Target: a volume per atom of 24.327 Å³ (tolerance 0.020 Å³) for AlInAs2 (R3m), to be reached by adjusting the strain along [0001] under uniaxial stress. Method PET-OMAD-S+D3(BJ), code UPET 0.3.1. The available settings are -3, -2, -1 and 0 %, and runs at any other setting are not possible.

A first calculation at 0 % yields 24.704 Å³. Stretching a crystal usually gives it more volume. With the value too high, −2 % is the next setting, and it yields 24.453 Å³. A linear estimate from the last two runs puts the target near −3.0 %. The next run is at −3 %, the closest setting available, and gives 24.331 Å³. This matches the target within tolerance. Three runs in total.